## Number of layers and the minimum direct gap of WSe2 (P6_3/mmc)

The aim is to find the number of layers at which the minimum direct gap of WSe2 (P6_3/mmc) reaches 1.625 eV, within 0.002 eV. Calculations with LDA in SIESTA are used to answer this. Structural relaxation preceded the calculations and was carried out with PBE+D3(BJ). Runs can be carried out at 1, 2, 3 and 4 layers, and at no other settings.

Starting at 4 layers, the calculation returns 1.619 eV.

Because the opening run at the extreme end of the range already produced a value below the target, the search could move in one direction only. At 3 layers the result was 1.625 eV.

That value is acceptable, and the search is complete.